Sought: a crystal among 17 crystals that contain sulfur whose minimum direct gap is 1.7 eV, within 0.1 eV. The minimum direct gap is obtained with HSE06 in VASP, for one candidate at a time.

For each candidate, the formation energy had already been calculated. These values are collected in the table below.

| candidate | structure | formation energy (eV/atom) |
|---|---|---|
| Cd3Hg2SeS4 | I-4m2 | −0.546 |
| RbLiS | P4/nmm | −1.279 |
| AlAuSeS | I2_12_12_1 | −0.645 |
| MgHgS2 | R-3m | −0.828 |
| ZnAl4As4S | R3m | −0.697 |
| Li2ScInS4 | P222_1 | −1.408 |
| ZnBeS2 | Pmc2_1 | −1.030 |
| NaGaS2 | I-42d | −1.066 |
| Mg2AlAgS4 | I-42m | −1.228 |
| ScInAg2S4 | P2/m | −0.933 |
| Mg2InCuS4 | I-42m | −1.079 |
| InAuS2 | R-3m | −0.481 |
| CuInS2 | R-3m | −0.525 |
| CdAu2SnS4 | I-42m | −0.254 |
| Li2Ga2TeS3 | C2 | −1.019 |
| RbKS | P4/nmm | −1.067 |
| Al4CSN2 | I-42m | −0.966 |

In the earlier results for crystals that contain sulfur, the minimum direct gap was mostly smaller for crystals whose formation energy is higher. This trend guided the order in which candidates were examined.

First, CdAu2SnS4 is calculated, giving a minimum direct gap of 0.3 eV. Since the value is too low, a candidate with a lower formation energy is chosen. AlAuSeS (−0.645 eV/atom) gives 1.7 eV. The target 1.7 eV is thereby met, so this crystal was taken as the one looked for.